From 15 crystals of space group Pmm2, a crystal with a minimum direct gap of 2.5 eV, within 0.1 eV, was sought. Each candidate was calculated individually with PBE in VASP 6.6.1.

Values of the mean nearest-neighbour distance from earlier calculations are given for all candidates in the table that follows.

| candidate | mean nearest-neighbour distance (Å) |
|---|---|
| Zr3TiO8 | 2.004 |
| Hf3SnO8 | 2.048 |
| HfSn3O8 | 2.043 |
| HfTi3O8 | 1.895 |
| YTlSeO | 2.503 |
| Pb2SeS | 2.979 |
| Ba3ZrTi2O9 | 2.134 |
| CaCdAsBr | 2.718 |
| CsInSO | 2.422 |
| MgHgTeSe | 2.700 |
| Li2TiWO6 | 1.841 |
| Ba2SrZr3O9 | 2.257 |
| RbLuTeSe | 2.925 |
| Hf3TiO8 | 1.997 |
| Cs2Pb2I3Cl3 | 3.131 |

Earlier results for crystals of space group Pmm2 had shown a tendency for those with a larger mean nearest-neighbour distance to have a smaller minimum direct gap, and the search made use of this. Starting with Pb2SeS, we obtained 0.5 eV. The result was too low, so a crystal with a smaller mean nearest-neighbour distance was chosen next: Ba3ZrTi2O9, with a mean nearest-neighbour distance of 2.134 Å. It gave 2.6 eV. At 2.6 eV, the value for Ba3ZrTi2O9 satisfied the target.